Out of 8 crystals of space group Ima2, which one comes to a density of states near the Fermi level of 0.54 states/eV per atom, within 0.03 states/eV per atom? We check the candidates one after another with PBEsol in GPAW. The table below collects the volume per atom of each candidate, taken from earlier calculations.

```json
[
  {"candidate": "FeNiB", "volume per atom (Å³)": 8.7},
  {"candidate": "FeSiGe", "volume per atom (Å³)": 13.0},
  {"candidate": "CoPdB", "volume per atom (Å³)": 10.1},
  {"candidate": "SiGeSn", "volume per atom (Å³)": 25.2},
  {"candidate": "CoNiB", "volume per atom (Å³)": 8.4},
  {"candidate": "CdCuGe", "volume per atom (Å³)": 16.5},
  {"candidate": "FeCoB", "volume per atom (Å³)": 8.6},
  {"candidate": "CoPtB", "volume per atom (Å³)": 10.4}
]
```

Among crystals of space group Ima2, a larger volume per atom has mostly gone together with a lower density of states near the Fermi level in earlier results. That helps decide which candidate to try.

Our first calculation, for CoPdB, gives 0.95 states/eV per atom.

That is too high, so the next pick has a larger volume per atom: CdCuGe, at 16.5 Å³. It gives 0.32 states/eV per atom.

A linear estimate from the last two results points to a volume per atom near 14.3 Å³. Of those still untested, FeSiGe is closest at 13.0 Å³, and it comes out at 0.47 states/eV per atom.

On a straight line through the last two results, the target falls at a volume per atom of about 11.4 Å³. So we try CoPtB, the closest one left at 10.4 Å³, and get 0.90 states/eV per atom.

After four runs, the search comes up empty. Going by the results so far and the rule that guided the search, the crystal we want should have a volume per atom between 10.4 Å³ and 13.0 Å³, yet none of the remaining candidates falls in that window. The closest result was that of FeSiGe, at 0.47 states/eV per atom.